The aim is to find the strain along [001] under uniaxial stress at which GaIn3Te2Se2 (F222) has a density of 6.08 g/cm³, to within 0.01 g/cm³. Calculations were performed with WC using SIESTA. The search is restricted to the computed settings, namely -2, -1, 0, +1 and +2 %.

The run at 0 %, the first of the series, gives 6.04 g/cm³. As stretching a crystal usually lowers its density, and the value obtained so far was too low, the search continued with −2 %. The result was 6.11 g/cm³. On a straight line through the last two results, the target lies at approximately −1.1 %. At −1 %, the closest available setting, the value is 6.08 g/cm³. This value lies within the tolerance of the target, and the search stops after three runs.